Which of the crystals that contain vanadium has the wanted elastic constant C12?

Which of 14 crystals that contain vanadium has an elastic constant C12 of 80.8 GPa, within 5.0 GPa? We calculate the elastic constant C12 with GFN1-xTB in tblite, one candidate at a time.

From earlier calculations we already know the volume per atom of every candidate, as the following table shows.

| candidate | volume per atom (Å³) |
|---|---|
| HfTiV2C2N2 (P4/mmm) | 9.4 |
| Ti4VC5 (R-3m) | 9.4 |
| V2C (Fd-3m) | 10.9 |
| Nb7V (I4/mmm) | 17.7 |
| V5CN4 (I4/m) | 8.4 |
| Ti3V2CN4 (R-3m) | 8.5 |
| V4CN3 (Pm-3m) | 8.4 |
| V4C3N (Pm-3m) | 8.7 |
| V3WC4 (P-3m1) | 9.2 |
| HfV5CN5 (P3m1) | 8.8 |
| HfV3C4 (Pm-3m) | 9.6 |
| VC (rock salt) | 8.8 |
| VGa3O7 (R3m) | 11.9 |
| VSi5C6 (P-4m2) | 11.2 |

The choice is guided by earlier results for crystals that contain vanadium, in which a larger volume per atom mostly goes with a lower elastic constant C12. HfV5CN5 is the first candidate. Its result is 192.8 GPa. Because the last result is too high, the next choice is VGa3O7, a crystal with a larger volume per atom (11.9 Å³). It gives 81.1 GPa. This matches the target of 80.8 GPa within the tolerance, so this crystal is the one we were looking for, found after two runs.